The target is a mean nearest-neighbour distance of 2.1782 Å for MgSn5O6 (P4mm), with a tolerance of 0.0030 Å. The biaxial strain in the (001) plane is varied, and each setting is calculated with rev-vdW-DF2 in VASP. Only the values -1.5, 0, +1.5 and +3 % can be sampled in the calculations.

The first run, at +3 %, gives 2.2123 Å. The last value was too high. It is known that stretching a crystal usually moves its atoms apart. This points to +1.5 % as the next setting. The run gave 2.1952 Å. From a straight line through the last two points, the target lies at about 0.0 %. The run at 0 % gives 2.1785 Å. This is within the tolerance of the target. The search ends here.

For reference, every run is listed below in the order it was made.

```json
[
  {"strain (%)": 3, "mean nearest-neighbour distance (Å)": 2.2123},
  {"strain (%)": 1.5, "mean nearest-neighbour distance (Å)": 2.1952},
  {"strain (%)": 0, "mean nearest-neighbour distance (Å)": 2.1785}
]
```